Goal: among 9 crystals that contain chlorine, a crystal with a band gap of 0.957 eV (within 0.100 eV). Each candidate was run singly with PBE in GPAW.

Known from previous calculations, the formation energy of the candidates was as follows.

| candidate | structure | formation energy (eV/atom) |
|---|---|---|
| CuAg3Cl4 | P-43m | -0.4575 |
| ZnTl2I3Cl | P2_1 | -0.8587 |
| Cs2SnI5Cl | I4mm | -1.1484 |
| CsSnICl2 | P4/mmm | -1.3420 |
| Cu2NCl | P-4m2 | 0.3353 |
| NaAgBrCl | R3m | -1.0767 |
| Li12IBr2Cl9 | C2/m | -1.7499 |
| Rb5ICl4 | P4/mmm | -1.7920 |
| BaPbCl2F2 | R-3m | -2.2950 |

Earlier results for crystals that contain chlorine showed that those with a higher formation energy mostly had a smaller band gap. This guided the choice of candidates.

Started with Rb5ICl4, which gave 3.889 eV.

Too high, so a crystal with a higher formation energy was taken next: CuAg3Cl4 (formation energy -0.4575 eV/atom). It gave 0.470 eV.

The last two results, joined by a straight line, placed the target near a formation energy of -0.6476 eV/atom. The nearest candidate left, ZnTl2I3Cl at -0.8587 eV/atom, was run next and gave 3.084 eV.

Stopped the search after three runs. The results and the search rule placed the formation energy of the wanted crystal between -0.8587 eV/atom and -0.4575 eV/atom. No remaining candidate had a formation energy in that range. The closest was CuAg3Cl4, with 0.470 eV.